This part of the report searches 9 crystals that contain nitrogen for one with a minimum direct gap of 0.822 eV, within 0.050 eV, and the minimum direct gap of each candidate is calculated in turn with revTPSS in VASP 6.6.1. The mean atomic mass of every candidate is already known and is listed in the table below.

| candidate | mean atomic mass (u) |
|---|---|
| Y2ScAlN4 (P-42m) | 38 |
| HfSi5N8 (R-3m) | 31 |
| Ge3N4 (P6_3/m) | 39 |
| SrTiN2 (P4/nmm) | 41 |
| Sc3GaIn4N8 (P3m1) | 48 |
| Al2GaBN4 (I-42m) | 24 |
| SrZrN2 (R-3m) | 52 |
| Sc3AlN4 (C2/m) | 27 |
| Sc3In2N5 (I4/mmm) | 43 |

Previous results for crystals that contain nitrogen reveal a tendency for a higher mean atomic mass to accompany a smaller minimum direct gap, and the candidates were chosen with this in mind.

Starting with SrZrN2, the minimum direct gap comes out as 0.736 eV.

The value is below the target, so the search moves to a candidate with a lower mean atomic mass. This is Sc3GaIn4N8, whose mean atomic mass is 48 u, and it gives 0.701 eV.

Contrary to the rule of thumb, the result for Sc3GaIn4N8 went away from the target, showing that the mean atomic mass is not all that counts, and so the search carries on. Because the last result is too low, Sc3In2N5 was taken next, as its mean atomic mass of 43 u is lower, and the calculation gives 0.385 eV.

The value for Sc3In2N5 moved away from the target instead of toward it, so the mean atomic mass is not the whole story, and further candidates were tried. Because the last result is too low, Y2ScAlN4 was taken next, as its mean atomic mass of 38 u is lower, and the calculation gives 0.812 eV.

As this falls within the allowed deviation from 0.822 eV, this crystal is the one that was sought, and the search stopped here.